Target: a mean nearest-neighbour distance of 2.1651 Å for SiGe2C (P-4m2), within 0.0020 Å. To get there, the biaxial strain in the (001) plane is changed and each run is calculated in VASP 6.6.1 with PBE. The available settings are -2, -1, 0, +1 and +2 %, and no others can be run.

Run 1, at 0 %, yields 2.1749 Å. Stretching a crystal usually moves its atoms apart. With the value too high, that points to -2 % as the next setting. Result: 2.1532 Å. The last two runs, joined by a straight line, put the target near -0.9 %. Next is -1 %, the nearest available, with 2.1640 Å. Target reached, and the search ends after three runs.